### Defect formation energy across aluminium vacancies: search for a target value

Which of 11 aluminium vacancies has a defect formation energy of 4.14 eV, within 0.40 eV? The defect formation energy is calculated with r2SCAN in the unnamed code, one candidate at a time.

Listed below is the outward shift of the neighbours for each candidate, taken from earlier calculations.

| candidate | crystal structure | defect | mean outward shift of neighbours (Å) |
|---|---|---|---|
| Al2CuAg | Pmmm | Al vacancy, cell of 31 atoms | −0.063 |
| ScAl2GaN4 | Pm | Al vacancy (site 2 of 2), cell of 31 atoms | 0.275 |
| ScAl2 | cubic Laves | Al vacancy, cell of 23 atoms | −0.080 |
| Al2CuIr | Cmme | Al vacancy (12-fold site), cell of 31 atoms | −0.048 |
| AlBSb2 | R3m | Al vacancy, cell of 27 atoms | −0.314 |
| ThLuAl6 | P-6m2 | Al vacancy (12-fold site), cell of 23 atoms | −0.004 |
| TaNbAl2O8 | Pnc2 | Al vacancy (site 2 of 2), cell of 47 atoms | 0.162 |
| HfNbAlC | P-3m1 | Al vacancy, cell of 31 atoms | −0.008 |
| Al2AsP | P3m1 | Al vacancy (site 5 of 6), cell of 47 atoms | 0.087 |
| ZnAl3GaCdO8 | R3m | Al vacancy, cell of 27 atoms | 0.186 |
| Al3Ga2InN6 | Pm | Al vacancy (site 2 of 3), cell of 23 atoms | 0.254 |

Guiding the choice is a trend from earlier results for aluminium vacancies: those with a larger outward shift of the neighbours mostly have a higher defect formation energy.

The first candidate is the Al vacancy in ScAl2, and its defect formation energy comes out as 1.29 eV.

Too low. Turning to a larger outward shift of the neighbours, the next candidate is the Al vacancy in Al2AsP (0.087 Å), which gives 5.08 eV.

From the last two results, a straight line points to an outward shift of the neighbours near 0.046 Å. Running the Al vacancy in ThLuAl6, at −0.004 Å, gives 1.72 eV.

After three runs, the search ends with no crystal found. The rule behind the search, together with the results obtained, places the wanted outward shift of the neighbours between −0.004 Å and 0.087 Å. None of the remaining untried candidates lies there. Closest: the Al vacancy in Al2AsP, with 5.08 eV.